Strain along [0001] under uniaxial stress required for a target density in SiC (wurtzite)

The question was at which strain along [0001] under uniaxial stress the density of SiC (wurtzite) reached 3.265 g/cm³, within 0.006 g/cm³. It was answered with PBEsol calculations in GPAW. Runs were available for -2.4, -1.2, 0, +1.2 and +2.4 %, and only for these.

At +2.4 %, the starting point, the result was 3.140 g/cm³. +1.2 % was run next and gave 3.171 g/cm³. It lay on the side indicated by physics, since stretching a crystal usually lowers its density and the value so far had been too low. A straight line through the last two runs reached the target at about -2.4 %. The nearest available setting was -2.4 %, which gave 3.264 g/cm³. The result lay within the tolerance of the target, so no further runs were made.